**Selecting from crystals that contain arsenic by effective hole mass**

We search among 10 crystals that contain arsenic for one with an effective hole mass of 0.185 mₑ within 0.006 mₑ, computing one candidate at a time with r2SCAN+D3(BJ) in GPAW. We first relax all structures with PBEsol and then run the calculations on them. The table below lists the minimum direct gap of each candidate from earlier calculations.

<table>
<tr><th>candidate</th><th>structure</th><th>minimum direct gap (eV)</th></tr>
<tr><td>Ga3AsP2</td><td>Imm2</td><td>1.9</td></tr>
<tr><td>AlGaInAs3</td><td>P3m1</td><td>0.7</td></tr>
<tr><td>AlGa7As5P3</td><td>Cm</td><td>1.5</td></tr>
<tr><td>Al3As2P</td><td>I-4m2</td><td>2.2</td></tr>
<tr><td>Al3AsP2</td><td>Imm2</td><td>1.9</td></tr>
<tr><td>In3AsP2</td><td>Imm2</td><td>0.7</td></tr>
<tr><td>Al2Ga2SbAs3</td><td>Amm2</td><td>0.7</td></tr>
<tr><td>Ga6SbAs3P2</td><td>Cm</td><td>0.7</td></tr>
<tr><td>Al3SbAs2</td><td>I-4m2</td><td>1.6</td></tr>
<tr><td>Al4GaAs5</td><td>Imm2</td><td>1.9</td></tr>
</table>

Earlier results indicate that, among crystals that contain arsenic, the effective hole mass is mostly larger when the minimum direct gap is larger. We let this guide the search. Candidate one is Al4GaAs5, which yields 0.240 mₑ. The result lies above the target. We move to a smaller minimum direct gap and choose AlGa7As5P3 (1.5 eV), which yields 0.188 mₑ. This crystal matches the target of 0.185 mₑ, and the search stops after two runs.